### On the dependence of the volume per atom of BaMg2Bi2 (P-3m1) on biaxial strain in the (0001) plane

At which biaxial strain in the (0001) plane does the volume per atom of BaMg2Bi2 (P-3m1) reach 35.6 Å³, within 0.1 Å³? Calculations with PBE in GPAW are used to answer this. Calculations are available at -3, -1.5, 0, +1.5 and +3 % and at no other settings.

Starting at 0 % gives a value of 34.9 Å³. It is known that stretching a crystal usually gives it more volume. Given a value that is too low, the search turns to +3 %, where the result is 36.3 Å³.

According to a straight line through the two most recent results, the target lies at about +1.5 %. Since the nearest setting available is +1.5 %, the next run is made there and gives 35.6 Å³. This lies within the tolerance of the target, and the search ends after three runs.